Using MACE with MACE-MPA-0, the density is calculated for one candidate at a time, to find which of 14 crystals of two elements has a value of 17.4 g/cm³, within 0.5 g/cm³.

Each candidate's mean atomic mass is known in advance and appears in the table below.

| candidate | structure | mean atomic mass (u) |
|---|---|---|
| Zn2Be | Amm2 | 47 |
| La2O3 | R-3c | 65 |
| Ti3Au | Cu3Au type | 85 |
| Pt3Ge2 | Cmcm | 146 |
| VO2 | I4/mmm | 28 |
| Ge5Sn7 | P3m1 | 100 |
| ZnO | P6_3mc | 41 |
| GeC3 | P-4m2 | 27 |
| YHg | CsCl type | 145 |
| Mn3Sn | P6_3/mmc | 71 |
| Rb2Se | antifluorite | 83 |
| Ta2Be | I4/mcm | 124 |
| IrRu | Pmmn | 147 |
| Zn3N2 | I4/mmm | 45 |

Previous results for crystals of two elements indicate that the density is mostly higher where the mean atomic mass is higher. This relation guided the search.

The first calculation is for ZnO and gives 5.4 g/cm³. Since the result is below the target, a crystal with a higher mean atomic mass is chosen next. This is IrRu, whose mean atomic mass is 147 u, and it gives 17.3 g/cm³. Since this lies within the tolerance, this crystal is the one being searched for.